Biaxial strain in the (001) plane as a route to a target density in Ge5Sn (P2/m)

Calculations with PBEsol in GPAW 26.7.0 are used to find the biaxial strain in the (001) plane at which Ge5Sn (P2/m) has a density of 5.231 g/cm³. A deviation of up to 0.020 g/cm³ is accepted. The search is limited to the settings -1.2, 0, +1.2 and +2.4 %, since runs are possible there and nowhere else.

The first setting is 0 %, and it gives 5.379 g/cm³. The current result is too high, and stretching a crystal usually lowers its density. The search therefore continues with +1.2 %, which gives 5.283 g/cm³. A linear estimate from the last two runs points to about +1.9 %. The closest setting on offer is +2.4 %. It gives 5.188 g/cm³. Both +1.2 % and +2.4 % fall outside the tolerance, although the target of 5.231 g/cm³ lies between their results. They are neighbours, so no setting remains between them. The nearest result is that of +2.4 %, 5.188 g/cm³. A straight line through the two results meets the target near +1.9 %.